Using CP2K 2026.2 and PBE, the formation energy of 10 crystals that contain molybdenum is calculated one candidate at a time until a value of -0.49 eV/atom within 0.07 eV/atom is found.

For each candidate, the mean nearest-neighbour distance has been obtained in earlier calculations. The values are as follows.

| candidate | structure | mean nearest-neighbour distance (Å) |
|---|---|---|
| NbMo2 | I4/mmm | 2.76 |
| ScVMo2 | P2/m | 2.68 |
| WMo3 | P2/m | 2.73 |
| NbMo3 | R-3m | 2.76 |
| Zr2MoN3 | P-3m1 | 2.24 |
| Re2MoO9 | Cmmm | 1.88 |
| NbMo | R-3m | 2.75 |
| Hf2Nb2MoN5 | I4mm | 2.20 |
| TiMoSi2 | R-3m | 2.52 |
| MoO3 | ReO3 type | 1.92 |

Among crystals that contain molybdenum, a larger mean nearest-neighbour distance has mostly gone with a higher formation energy in earlier results. The choice of candidate is guided by this. The formation energy of NbMo2, taken first, comes out as -0.11 eV/atom. A smaller mean nearest-neighbour distance is sought because the last value is too high. The candidate TiMoSi2 (2.52 Å) is taken and gives -0.13 eV/atom. With the result too high, Zr2MoN3 is calculated next, as its mean nearest-neighbour distance of 2.24 Å is smaller. The value obtained is -1.26 eV/atom. No crystal was found. The mean nearest-neighbour distance sought was narrowed to the range from 2.24 Å to 2.52 Å by the results and the guiding rule, and no untried candidate falls within it. The closest value, -0.13 eV/atom, was recorded for TiMoSi2.